Search over pressure for ReMoSe3S (P3m1): the density should come to 8.29 g/cm³ within 0.03 g/cm³. Calculations: PBE+D3(BJ), GPAW 26.7.0. The available settings are 0, 1, 2 and 4 GPa, and no runs can be made at other values.

At 0 GPa the calculation gives 8.11 g/cm³. The value so far is too low. Since pressure raises the density, the next setting is 2 GPa, which gives 8.40 g/cm³. From a linear estimate, the target lies at about 1.2 GPa. Running the nearest setting, 1 GPa: 8.27 g/cm³. That lies close enough to the target of 8.29 g/cm³, and the search stops here after three runs.